Among 12 films that contain scandium, we look for one with a band gap of 1.1 eV, to within 0.1 eV. Candidates are calculated one after another with PBEsol in Quantum ESPRESSO 7.5. Previous calculations supply the mean nearest-neighbour distance for all candidates. They are collected in the following table.

<table>
<tr><th>candidate</th><th>crystal structure</th><th>film</th><th>mean nearest-neighbour distance (Å)</th></tr>
<tr><td>ScZnInO4(11-20)</td><td>R3m</td><td>6.8 Å</td><td>1.9711</td></tr>
<tr><td>ScIrSi3(100)</td><td>I4mm</td><td>8.1 Å</td><td>2.4129</td></tr>
<tr><td>ScNbO4(100)</td><td>Pmn2_1</td><td>8.5 Å</td><td>1.8909</td></tr>
<tr><td>ScAg(110)</td><td>CsCl type</td><td>4.8 Å</td><td>2.7633</td></tr>
<tr><td>ScNbSi4(110)</td><td>F222</td><td>6.4 Å</td><td>2.4680</td></tr>
<tr><td>ScBS3(100)</td><td>I-4m2</td><td>3.4 Å</td><td>2.0128</td></tr>
<tr><td>Y2ScInN4(110)</td><td>P4mm</td><td>11.9 Å</td><td>2.2664</td></tr>
<tr><td>CaScTlN2(11-20)</td><td>R3m</td><td>5.1 Å</td><td>2.1258</td></tr>
<tr><td>Y2Sc3N5(100)</td><td>C2/m</td><td>19.0 Å</td><td>2.2004</td></tr>
<tr><td>Sc3Al2N5(001)</td><td>Immm</td><td>22.8 Å</td><td>2.0881</td></tr>
<tr><td>YScIn2N4(110)</td><td>–</td><td>9 Å, Y at the surface</td><td>2.2492</td></tr>
<tr><td>Sc3Zr3Al2(111)</td><td>–</td><td>10 Å, Zr at the surface</td><td>2.9614</td></tr>
</table>

For films that contain scandium, earlier results link mean nearest-neighbour distance and band gap: where the mean nearest-neighbour distance is larger, the band gap is mostly smaller. This trend guides the choice.

Starting with Y2Sc3N5(100), the band gap comes out as 0.3 eV. The value falls short of the target. A crystal with a smaller mean nearest-neighbour distance is next, ScNbO4(100) with 1.8909 Å, and it gives 2.5 eV. A straight line through the last two results puts the target at a mean nearest-neighbour distance of about 2.0879 Å. Of the remaining candidates, Sc3Al2N5(001) comes nearest, at 2.0881 Å, and gives 0.5 eV. Linear estimate for the mean nearest-neighbour distance: about 2.0289 Å. The nearest remaining candidate, ScBS3(100) at 2.0128 Å, gives 1.1 eV. The match is within the tolerance, so the search over crystals is complete.